# Search over pressure for the wanted density of TaNbO5 (Pm)

The question for TaNbO5 (Pm) is at which pressure its density reaches 6.94 g/cm³, within 0.04 g/cm³. We are answering it with PBEsol calculations in VASP. We can carry out the calculations at 0, 2.5, 5 and 10 GPa, and at no other settings.

The first run, at 0 GPa, gives 6.10 g/cm³.

Our current value is too low, and pressure raises the density. That tells us which side to search, so the next setting was 2.5 GPa, giving 6.17 g/cm³.

That step went the right way but not far enough, so we moved on to 5 GPa. It gives 6.25 g/cm³.

We are heading the right way and need to go further, so the next run is at 10 GPa. It comes out at 6.92 g/cm³.

This is close enough to the target of 6.94 g/cm³, and we stop after four runs.